### Which of the crystals of space group Pm meets a set shear modulus

Among 13 crystals of space group Pm, we look for a shear modulus of 37.3 GPa within 1.0 GPa. Candidates are run one after another with PET-MAD-S 1.6+D3(BJ) in UPET 0.3.1.

Earlier calculations give the mean nearest-neighbour distance of each candidate, listed below.

| candidate | mean nearest-neighbour distance (Å) |
|---|---|
| Ga2In2TeSe3 | 2.53 |
| NbAlAs2Br2 | 2.50 |
| Sb4Te2Se3S | 2.79 |
| YAl2Ga4InN8 | 1.94 |
| Bi4Sb4TeSe6S5 | 2.77 |
| Hf4TeSe6S | 2.65 |
| Ga4In4Se7S | 2.50 |
| Mo4TeSeS6 | 2.44 |
| InSb3Te4Se2 | 2.88 |
| Mo4TeSe2S5 | 2.45 |
| Al2GaIn2As5 | 2.48 |
| Mg2CdHgI8 | 2.76 |
| Mg3Cd5Te8 | 2.79 |

The choice is guided by earlier results for crystals of space group Pm: where the mean nearest-neighbour distance is larger, the shear modulus is mostly lower. For Mg3Cd5Te8, the first candidate, the result is 11.9 GPa. Since the result falls short, the next pick has a smaller mean nearest-neighbour distance: Mo4TeSeS6 at 2.44 Å, yielding 37.6 GPa. With this result, the crystal that was looked for is found after two runs.